Which of 10 crystals of space group C2 has a Debye temperature of 154.34 K, within 20.00 K? The Debye temperature is calculated with PBEsol in GPAW, one candidate at a time. Each candidate is listed below with its known mean atomic mass.

```json
[
  {"candidate": "Zn2Si2AsP3", "mean atomic mass (u)": 44.35},
  {"candidate": "Si5Ge2C3", "mean atomic mass (u)": 32.17},
  {"candidate": "HfTiSe2S2", "mean atomic mass (u)": 74.74},
  {"candidate": "SiGeSn2Se4S4", "mean atomic mass (u)": 65.19},
  {"candidate": "HfSnSe2S2", "mean atomic mass (u)": 86.54},
  {"candidate": "ZnBeGe2As2P2", "mean atomic mass (u)": 53.93},
  {"candidate": "V2ZnCdO7", "mean atomic mass (u)": 35.61},
  {"candidate": "TiGe2O6", "mean atomic mass (u)": 32.12},
  {"candidate": "Al3GaFe2", "mean atomic mass (u)": 43.73},
  {"candidate": "Ga4Ag2As2SeS3", "mean atomic mass (u)": 68.30}
]
```

In earlier results for crystals of space group C2, the mean atomic mass and the Debye temperature mostly move in opposite directions. A higher mean atomic mass thus points to a lower Debye temperature. This guides the choice.

For Al3GaFe2, the first candidate, the Debye temperature is 558.78 K. Since the result is too high, HfTiSe2S2 comes next. Its mean atomic mass of 74.74 u is higher. The calculation gives 143.20 K. This crystal meets the target of 154.34 K. No more candidates need testing.